Using FLEUR MaX-R8.1 with PBE, I determine at which biaxial strain in the (001) plane the minimum direct gap of AlInAsP (Pmm2) is 0.903 eV, to within 0.005 eV. My calculations are restricted to the settings -1.2, 0, +1.2 and +2.4 %, so I cannot evaluate any value in between.

My first calculation is at 0 %, with a result of 0.881 eV. This is too low. With only one run, I cannot tell which way to go, so I try -1.2 % next. It gives 0.905 eV.

That meets the target of 0.903 eV within the tolerance, and the search ends after two runs. An interpolation between the runs puts exactly 0.903 eV at roughly -1.10 %.